**MnFe2 (CdI2 type): locating the biaxial strain in the (0001) plane that yields a chosen strain normal to the plane**

The question is at which biaxial strain in the (0001) plane the strain normal to the plane of MnFe2 (CdI2 type) reaches -0.4 %, within 0.1 %. Calculations with MEAM in LAMMPS are used to answer it. It should be recorded that runs were possible at -1.5, -0.75, +0.75 and +1.5 % and at no other settings.

At -0.75 %, the result was 0.4 %. Since the value so far is too high and a crystal that is stretched in a plane usually gets thinner across it, the search continued with +1.5 %. This run gave -0.7 %. A straight line through the last two runs reaches the target at about +0.89 %. The nearest available setting, +0.75 %, gave -0.4 %. The target is thus met within the tolerance, and the search concludes.